Which of the 9 crystals of space group I4_1/amd reaches a volume per atom of 23.4 Å³, within 0.4 Å³? We answer this by calculating candidates one at a time with r2SCAN in the unnamed code.

To guide the choice, the table gives the mean atomic mass of every candidate, which we already have.

| candidate | mean atomic mass (u) |
|---|---|
| As2Se | 76 |
| MgH2 | 9 |
| V | 51 |
| Ge | 73 |
| As2Te | 92 |
| As2S | 61 |
| Zr | 91 |
| Ir | 192 |
| Ga | 70 |

A useful guide comes from earlier results for crystals of space group I4_1/amd: where the mean atomic mass is higher, the volume per atom is mostly larger as well.

The first candidate is Ge, and its volume per atom comes out as 18.7 Å³.

This falls short of the target. A candidate with a higher mean atomic mass is needed, and As2Te, with a mean atomic mass of 92 u, gives 24.3 Å³.

From a linear estimate through the last two points, the target corresponds to a mean atomic mass near 89 u. The closest candidate left is Zr, at 91 u, which yields 23.4 Å³.

With this value inside the tolerance, the search is complete and this crystal is the answer.